The search covers 14 crystals of space group P2/m that contain bismuth and looks for a formation energy of -0.5642 eV/atom within 0.0500 eV/atom. Each candidate is calculated in turn with PBEsol in GPAW 26.7.0.

Known mean atomic mass for all candidates:

```
candidate     mean atomic mass (u)
ScAg2BiS4                       75
SrCaHg4Bi4                     177
AuBiTe4                        153
CaScBiTe2Se2                   101
SrCaMg4Bi4                     106
BaSrBi4O12                      70
Au3Pd2Si3Bi2                   131
Bi4P4Te3S3                     103
NaLaMg4Bi4                     110
SrCaCd4Bi4                     141
BaCaGa2Bi2                     122
SrCaZn4Bi4                     123
BiSb                           165
LuScBiP                        115
```

Among crystals of space group P2/m that contain bismuth, earlier results show that a higher mean atomic mass mostly goes with a higher formation energy. This guides the choice of candidates. The first candidate is LuScBiP, with a formation energy of -1.1255 eV/atom. Since the value is too low, the next candidate is AuBiTe4, whose mean atomic mass is higher (153 u). Result: -0.0855 eV/atom. The result lies above the target, so the search moves to a lower mean atomic mass. SrCaZn4Bi4, at 123 u, gives -0.2870 eV/atom. To lower the result, BaCaGa2Bi2 is tried, with a lower mean atomic mass of 122 u. It gives -0.5494 eV/atom. This is the crystal being looked for. The search ends after four runs.